One candidate at a time, the Debye temperature of 9 crystals with the Heusler structure is calculated with PBE in CP2K 2026.2 until one comes to 409.8 K, within 8.0 K. For all candidates, the mean atomic mass is known beforehand:

| candidate | mean atomic mass (u) |
|---|---|
| NbAlRu2 | 80.51 |
| Hf2NiRu | 129.19 |
| NbRuMo2 | 96.47 |
| Al2RhRu | 64.49 |
| AlRu2Mo | 81.27 |
| AlOs2Mo | 125.85 |
| NbAlFe2 | 57.89 |
| TiTaRu2 | 107.74 |
| FeRu2Sn | 94.17 |

In earlier results for crystals with the Heusler structure, the Debye temperature is mostly lower when the mean atomic mass is higher. This is used to choose the next candidate.

The search starts with TiTaRu2, which gives 345.6 K. Since the value is below the target, a candidate with a lower mean atomic mass follows: FeRu2Sn, at 94.17 u. Result: 386.9 K. The straight line through the last two results reaches the target at a mean atomic mass of about 86.65 u, and AlRu2Mo (81.27 u) is closest among those left. It gives 413.5 K. This is the crystal that was looked for, after three runs.